We screen 12 crystals that contain potassium for a band gap of 1.51 eV, within 0.20 eV, calculating one candidate after another with PBE in ABINIT. The candidates, with their known mean atomic mass:

```
candidate          mean atomic mass (u)
KCuO (P4/mmm)                      39.5
K2TaNbO6 (Fm-3m)                   44.8
KCaCO3F (P-6m2)                    22.6
KAlGeO4 (P6_3)                     29.0
K4LiGaF8 (C2/m)                    27.5
K2PtI6 (Fm-3m)                    115.0
KInSe2 (I-42d)                     78.0
RbKSeBr6 (P4/nmm)                  75.9
K4LiAlF8 (C2/m)                    24.4
K2ReBr6 (Fm-3m)                    82.6
CsKPdBr4 (Pmmm)                    85.4
K2WBr6 (Fm-3m)                     82.4
```

Among crystals that contain potassium, a higher mean atomic mass has mostly gone with a smaller band gap in earlier results. The search uses this as a guide.

The search begins with K4LiGaF8, at 4.69 eV. This is too high, so a crystal with a higher mean atomic mass is next: KInSe2, at 78.0 u. It gives 1.40 eV. The result meets the target of 1.51 eV within tolerance, and the search ends with this crystal after two runs.